The question for this part of the work was at what share of Se replaced by S the lattice parameter a of BiSb3Te3Se3 (Cm) comes to 7.1153 Å, within 0.0060 Å. We answered it with PBE+D3(BJ) calculations in VASP 6.6.1. The calculations could only be carried out at 0, 16.7, 66.7, 83.3 and 100 %, so the answer has to be read from these settings.

At 66.7 %, the first calculation returned 7.1531 Å. That was higher than wanted, but one run could not show which way to go, so we probed at 83.3 % as well and found 7.1334 Å. Drawing a straight line through the two most recent results puts the target near 99 %. We therefore chose 100 %, which is as close as the settings allow, and found 7.1151 Å. The result matches the target of 7.1153 Å within the tolerance, and with three runs made the search was finished.